This section follows a search through 12 crystals that contain silicon for a maximum zone-centre phonon frequency without LO shift of 439.70 cm⁻¹, with a tolerance of 20.00 cm⁻¹, where each candidate was calculated in turn with GFN1-xTB in tblite. For each candidate, the bulk modulus is already known from previous calculations and is shown below.

```
candidate,bulk modulus (GPa)
SiGe (Pmna),78.6
SiGe4Sn5 (R3m),61.0
SiGe11 (Cm),68.1
Si5GeSn2 (Cmm2),70.7
Si4SnC5 (Cm),194.9
HfSi4GeN8 (R3m),202.9
Si4Ge5Sn (Cm),74.8
Si3Ge2SnC2 (Cmm2),121.2
Si3Ge5Sn2 (C2),74.5
Si8Ge3Sn (P3m1),75.3
Si5PbC6 (P3m1),183.8
HfSi4GeN8 (F-43m),193.4
```

Earlier results for crystals that contain silicon show that those with a higher bulk modulus mostly have a higher maximum zone-centre phonon frequency without LO shift, and this guided the choice of candidates.

1. The first calculation, for Si5PbC6, gives a maximum zone-centre phonon frequency without LO shift of 881.21 cm⁻¹.
2. The value is too high, which points to a crystal with a lower bulk modulus, and SiGe11, whose bulk modulus is 68.1 GPa, yields 306.55 cm⁻¹.
3. Drawing a straight line through the last two points gives a bulk modulus of roughly 94.9 GPa for the target, and the nearest remaining candidate, SiGe (78.6 GPa), yields 437.97 cm⁻¹.

That matches 439.70 cm⁻¹ within the tolerance, so this crystal is the one being looked for.